**Determination of the pressure at which Al2Ga5SbAs6 (R3m) attains a target lattice parameter a**

The aim is to find the pressure at which the lattice parameter a of Al2Ga5SbAs6 (R3m) equals 4.0326 Å to within 0.0070 Å. Calculations were performed with MACE-MPA-0 in MACE. The computed settings are restricted to 0, 2, 4, 6 and 8 GPa.

The initial calculation at 8 GPa yields 3.9699 Å. The value obtained so far is too low, and pressure usually shortens the lattice parameters. The search therefore moved to 6 GPa, where the result is 3.9984 Å.

A straight line through the last two runs reaches the target at about 3.6 GPa. The nearest available setting is 4 GPa, which gives 4.0293 Å. The result agrees with the target of 4.0326 Å within the tolerance, so no further runs were made.